The objective is a mean nearest-neighbour distance of 2.441 Å for Cu2HgSnSe4 (I-42m), to within 0.001 Å, by adjusting the biaxial strain in the (001) plane. Each run is a PET-OMAD-S calculation in UPET. Calculations are available only at the following settings: -1.2, 0, +1.2 and +2.4 %.

The search begins at 0 %, which gives 2.448 Å.

With the result too high, the next setting is chosen on the side indicated by physics: stretching a crystal usually moves its atoms apart. The run at -1.2 % returns 2.442 Å.

This meets the tolerance, and the search is complete after two runs.